# Finding the biaxial strain in the (0001) plane that gives SrMgSe2 (R-3m) a chosen density

We want the biaxial strain in the (0001) plane at which SrMgSe2 (R-3m) has a density of 4.45 g/cm³, within 0.01 g/cm³. To find it, runs are made with PET-MAD-S 1.6 in UPET. The choice of settings is limited to -2.25, -1.5, -0.75 and 0 %, and no further values can be calculated.

Starting at -2.25 %, we obtain 4.56 g/cm³. So far the result is too high. Given that stretching a crystal usually lowers its density, the setting on the side indicated is -0.75 %, and it yields 4.47 g/cm³.

The last step helped but did not reach the target. The next run, further along at 0 %, gives 4.42 g/cm³. The target of 4.45 g/cm³ lies between the results for -0.75 % and 0 %, which are neighbouring settings, yet neither result falls within the tolerance. The closer of the two is -0.75 %, with 4.47 g/cm³. A straight line between the two results reaches the target at about -0.45 %.